The biaxial strain in the (0001) plane is varied until the maximum zone-centre phonon frequency without LO shift of InN (wurtzite) comes to 566.02 cm⁻¹, within 1.00 cm⁻¹. The runs use LDA in CP2K. Only 0, +0.75, +1.5 and +2.25 % are possible as settings for the runs.

The first setting is 0 %, and it gives 580.14 cm⁻¹.

The first run used a setting at one end of the range, and its result was too high. Only settings on one side of it remain. The next run uses +1.5 % and gives 566.34 cm⁻¹. This result is close enough to the target, so no further run is needed.